Here 11 crystals with the Heusler structure are checked one at a time for a lattice parameter a of 8.251 Å, to within 0.090 Å, using SevenNet-0 in SevenNet. The candidates and their known mean atomic mass are as follows.

| candidate | mean atomic mass (u) |
|---|---|
| Mg2CdAg | 67 |
| RbTl2Bi | 176 |
| Al2CoIr | 76 |
| CdFeCo2 | 72 |
| VMn2Al | 47 |
| KTl2Bi | 164 |
| LiGa2Co | 51 |
| VMn2Sn | 70 |
| NaTl2Bi | 160 |
| Ni2AuSi | 86 |
| LiGa2Ir | 85 |

In earlier results for crystals with the Heusler structure, the lattice parameter a was mostly larger where the mean atomic mass was higher. This helps decide which candidate to try. First up is NaTl2Bi, with a lattice parameter a of 7.964 Å. The result is too low. We move to RbTl2Bi, whose mean atomic mass is higher at 176 u, and get 8.276 Å. This crystal meets the target, and we stop.